**On the pressure required for a given mean nearest-neighbour distance of Ca2ZrTiO6 (P4/mmm)**

This section seeks the pressure that brings the mean nearest-neighbour distance of Ca2ZrTiO6 (P4/mmm) to 2.092 Å within 0.002 Å, using a series of PBE calculations in Quantum ESPRESSO. The set of settings at which calculations were possible is limited to 0, 3, 6 and 9 GPa.

The search begins at 0 GPa, where the value obtained is 2.125 Å.

The search has so far produced a value that is too high. As pressure usually brings the atoms closer together, the next run is made at 3 GPa, which returns 2.114 Å.

A linear estimate from the last two runs places the target near 9.0 GPa. The closest setting that can be used is 9 GPa, and there the value is 2.093 Å.

With this result inside the tolerance, the search is complete after three runs.